For KYS2 (R-3m) we ask which biaxial strain in the (0001) plane gives a volume per atom of 24.98 Å³ within 0.05 Å³. The answer comes from a series of PBEsol calculations carried out in Quantum ESPRESSO. The available settings are -1.5, -0.75, 0, +0.75 and +1.5 %, and no others can be used for a run.

The first run, at +0.75 %, gives 25.21 Å³.

At this point the value is too high. Recall that stretching a crystal usually gives it more volume. Following this, we move to −0.75 %, which gives 24.71 Å³.

Fitting a straight line through the last two results gives about +0.06 %. The next run is at 0 %, as close as we can get, and it gives 24.96 Å³.

That is within the tolerance, and the search ends here.

For reference, all of these runs are collected here in the order they were carried out.

| strain (%) | volume per atom (Å³) |
|---|---|
| 0.75 | 25.21 |
| −0.75 | 24.71 |
| 0 | 24.96 |